Calculations with PBEsol in ABINIT 10.8.3, made for one candidate at a time, are used to identify which of 9 crystals that contain boron has a band gap of 3.447 eV, within 0.100 eV. For each candidate, the formation energy is known from earlier calculations and is given here.

| candidate | structure | formation energy (eV/atom) |
|---|---|---|
| ScBN2 | R3m | −0.813 |
| GaInBP3 | P3m1 | −0.023 |
| Ga3BP4 | P-43m | −0.286 |
| AlBSbAs | R3m | 0.053 |
| B3AsPN | P3m1 | −0.093 |
| InBP2 | P-4m2 | 0.032 |
| BN | zinc blende | −1.391 |
| AgPbB | P6_3/mmc | 1.120 |
| Al6GaBP8 | P1 | −0.459 |

Previous results show a trend within crystals that contain boron: a higher formation energy mostly goes with a smaller band gap. The search uses this to choose.

1. As a starting point, Al6GaBP8 is calculated, giving a band gap of 1.215 eV.
2. The value is below the target. Moving to a lower formation energy, the search turns to BN (−1.391 eV/atom), which gives 4.349 eV.
3. This is too high, so a crystal with a higher formation energy comes next: ScBN2, whose formation energy is −0.813 eV/atom. It gives 2.491 eV.

The search ended without a match. Based on the results gathered and the rule that guided the search, the wanted crystal was expected to have a formation energy between −1.391 eV/atom and −0.813 eV/atom, yet none of the untried candidates fell within that range. The closest result was that of BN, at 4.349 eV.